The task: find, among 10 crystals that contain oxygen, a crystal whose volume per atom is 10.191 Å³, within 0.200 Å³. Each candidate gets its own PET-OMat-S calculation in UPET 0.3.1.

For each candidate, the table gives the known mean atomic mass.

| candidate | structure | mean atomic mass (u) |
|---|---|---|
| Bi2SO2 | I4/mmm | 96 |
| MgZn2O3 | C2/m | 34 |
| Ba2IrO4 | I4/mmm | 76 |
| Sr2MnCrO6 | P4/mmm | 38 |
| Zr2HfSnO8 | Pmm2 | 51 |
| Mg2ZnCdO4 | Cm | 36 |
| ZrWO4 | Pc | 57 |
| ZrHf3O8 | I-42m | 63 |
| K3VBi2O9 | P4/mmm | 49 |
| LiScNi2O4 | P4/mmm | 29 |

Earlier results on crystals that contain oxygen point to a trend: where the mean atomic mass is higher, the volume per atom is mostly larger. This trend guides the choice.

1. First we calculate Zr2HfSnO8, which gives a volume per atom of 11.621 Å³.
2. Since the value lies above the target, we move to a lower mean atomic mass and take Mg2ZnCdO4, at 36 u. It yields 13.404 Å³.
3. Against the rule of thumb, Mg2ZnCdO4 leaves us further from the target, which shows the limits of the mean atomic mass as a guide. We need a lower value, so we choose LiScNi2O4, with a lower mean atomic mass of 29 u. Its result is 10.268 Å³.

This crystal meets the requirement, and we end the search.